### The band gap of BaZrAl2O6 (P2_1/c) as a function of pressure

At which pressure the band gap of BaZrAl2O6 (P2_1/c) reaches 4.579 eV, within 0.004 eV, is determined below by a series of r2SCAN+rVV10 calculations in VASP 6.6.1. The calculations used structures previously relaxed with r2SCAN. The available runs are restricted to the settings 0, 2.5, 5 and 10 GPa.

The search starts at 10 GPa, where the result is 4.517 eV.

Because the initial run was made at the extreme setting and its value was too low, the search could continue in one direction only. At 2.5 GPa the value is 4.593 eV.

A linear estimate from the last two runs places the target near 3.9 GPa. The closest setting available, 5 GPa, yields 4.577 eV.

The value is within the tolerance of the target, so the search stops here, after three runs in total.